At which strain along [0001] under uniaxial stress does the band gap of Si3N4 (P6_3/m) reach 4.083 eV, within 0.030 eV? PBE calculations in GPAW 26.7.0 answer this. The answer is limited to the computed settings, which are 0, +0.8, +1.6 and +2.4 %.

At 0 %, the starting point, the result is 4.245 eV. A value above the target at the end of the range leaves only one direction open. The run with +0.8 % comes next and gives 4.070 eV.

With this run the target of 4.083 eV is reached within the tolerance, after two runs in all. Exactly 4.083 eV would lie at about +0.741 %, interpolated between the runs.